We searched for the biaxial strain in the (111) plane that gave Li2O (antifluorite) a density of 2.096 g/cm³, within 0.004 g/cm³. The calculations used MACE-MPA-0+D3(BJ) in MACE 0.3.16. The answer had to come from runs at -1.6, -0.8, 0, +0.8 and +1.6 %. Those were the only settings allowed.

The first run was at −1.6 %. It gave 2.119 g/cm³. We had a value that was too high. The physics was clear: stretching a crystal usually lowers its density. So −0.8 % came next. Its result was 2.098 g/cm³. That met the tolerance. The search was over after two runs.